Aim: among 13 crystals of space group P-4m2, find one with a maximum atomic spin moment of 3.19 μB (tolerance 0.30 μB). Each candidate is calculated in turn with PBEsol, using VASP 6.6.1. From previous calculations, the mean nearest-neighbour distance of each candidate is as follows.

```
candidate   mean nearest-neighbour distance (Å)
La2MnCoPb2                                2.867
Mn2NiCuSb2                                2.543
Gd2AuAs4                                  2.727
HfVO4                                     1.975
Gd2AuSn4                                  2.946
VGe2Sn                                    2.485
Zr2HfVO8                                  2.028
TiWO4                                     1.992
TiNbO4                                    1.961
Fe4Co2SiGe                                2.409
MnCo2Ni4Ru                                2.477
MnFe3CoPd3                                2.561
CrFeN2                                    1.836
```

Earlier results for crystals of space group P-4m2 show that those with a larger mean nearest-neighbour distance mostly have a larger maximum atomic spin moment. Used this to choose the next candidate.

Began with TiNbO4 and got 0.47 μB. Since the last result is too low, tried Fe4Co2SiGe (a larger mean nearest-neighbour distance, 2.409 Å) and got 2.64 μB. Linear estimate from the last two results: target near a mean nearest-neighbour distance of 2.523 Å. Closest remaining candidate is Mn2NiCuSb2 (2.543 Å). Result: 3.81 μB. The last two results, joined by a straight line, meet the target at a mean nearest-neighbour distance of about 2.472 Å. Of the remaining crystals, MnCo2Ni4Ru (2.477 Å) is closest. It gives 3.10 μB. Match found: this is the crystal that was looked for. Search closed.